At what biaxial strain in the (100) plane does the density of SiGe7 (Pmm2) reach 5.14 g/cm³, to within 0.02 g/cm³? This is answered with a series of PET-MAD-S 1.6 calculations in UPET. The workflow supports runs at the following settings only: -3, -1.5, 0, +1.5 and +3 %.

At 0 %, the initial run yields 4.94 g/cm³. Because stretching a crystal usually lowers its density and the current value is too low, the workflow selects −3 % as the next setting. It returns 5.15 g/cm³. The value of 5.15 g/cm³ at −3 % is within tolerance, so the search is complete after two runs. Interpolated between runs, the exact value of 5.14 g/cm³ corresponds to about −2.86 %.